The question here is at which biaxial strain in the (0001) plane the volume per atom of Co3Pd (R-3m) reaches 11.987 Å³, to within 0.030 Å³. We answer it with PET-OMat-S calculations in UPET 0.3.1. The calculations can only be run at the following settings: -3, -2, -1 and 0 %.

A first run at 0 % returns 12.172 Å³. The result so far is too high. Since stretching a crystal usually gives it more volume, the next setting should lie on the side that corrects this, so we ran -2 %, which gave 11.814 Å³. Assuming the result changes linearly through the last two runs, the target lies at about -1.0 %. Using the nearest possible setting, -1 %, we obtain 11.996 Å³. That is close enough to the target of 11.987 Å³, and no further runs were needed. In total the search took three runs.